**Finding the biaxial strain in its plane at which HfVS4 (single layer) reaches a target mean nearest-neighbour distance**

We sought the biaxial strain in its plane at which the mean nearest-neighbour distance of HfVS4 (single layer) reaches 2.4064 Å, within 0.0010 Å, using PBEsol calculations in GPAW 26.7.0. Runs can be carried out only at 0, +1, +2 and +4 %, with no intermediate settings.

We began at +1 %, which yields 2.4133 Å.

With the current value too high, the choice of the next setting follows from the fact that stretching a crystal usually moves its atoms apart. Accordingly, 0 % is calculated next and yields 2.4070 Å. The result lies close enough to 2.4064 Å to fall within the tolerance, and no further runs are needed.